The aim is to find the strain along [110] under uniaxial stress at which the uniaxial stress of ZnS (zinc blende) reaches 0.9 GPa, to within 0.1 GPa. This is determined from calculations with PET-MAD-S 1.6 in UPET 0.3.1. Runs can be carried out at -1, -0.5, +0.5 and +1 %, and nowhere in between.

Starting at +0.5 %, the result is 0.5 GPa.

At this stage the result is too low. It is known that more stretching needs more tensile stress, so the search moved to +1 %, which gave 0.9 GPa. The result is within the tolerance, and no further runs are needed.